Finding the strain along [11-20] under uniaxial stress at which Mg3ZnO4 (R-3m) reaches a wanted maximum zone-centre phonon frequency without LO shift

Using the unnamed code with PBE, we search for the strain along [11-20] under uniaxial stress at which the maximum zone-centre phonon frequency without LO shift of Mg3ZnO4 (R-3m) equals 627.6 cm⁻¹, allowing 0.4 cm⁻¹. Runs can be performed at -1, -0.5, 0, +0.5 and +1 %, but not at any intermediate setting.

At 0 %, the first result is 629.6 cm⁻¹.

Too high so far. To see which way to move, we add a run at +0.5 %, giving 627.5 cm⁻¹.

This is within the tolerance, so the search ends here after two runs.